Which of 9 crystals that contain indium has a formation energy of -0.3862 eV/atom, within 0.0100 eV/atom, is determined with SevenNet-l3i5 in SevenNet, the formation energy being calculated for one candidate at a time. For each candidate, the volume per atom from earlier calculations is shown in the table.

| candidate | volume per atom (Å³) |
|---|---|
| ScIn3N4 (P-43m) | 15.7 |
| GaIn2Sb3 (P3m1) | 34.5 |
| AlInAsP (Pmm2) | 24.9 |
| In2AuPtGe2 (R-3m) | 22.2 |
| Ga4InSb5 (Cm) | 30.9 |
| GaInTeSe (P2/m) | 27.1 |
| Ti5In2CoN2 (I4/mmm) | 14.2 |
| AlGaIn2N4 (Pm) | 13.5 |
| In8As3P5 (Pm) | 27.6 |

Earlier results for crystals that contain indium show that a larger volume per atom mostly goes with a higher formation energy. This is used to guide the choice.

For In2AuPtGe2, taken first, the formation energy is found to be -0.2645 eV/atom. Too high a value is obtained, so the search moves to a smaller volume per atom. For ScIn3N4, with 15.7 Å³, the result is -0.3576 eV/atom. From a linear estimate through the last two results, the target corresponds to a volume per atom of about 13.7 Å³. The closest remaining candidate is AlGaIn2N4, with 13.5 Å³, which yields -0.3846 eV/atom. The target value of -0.3862 eV/atom is reached with this crystal, after three runs in total.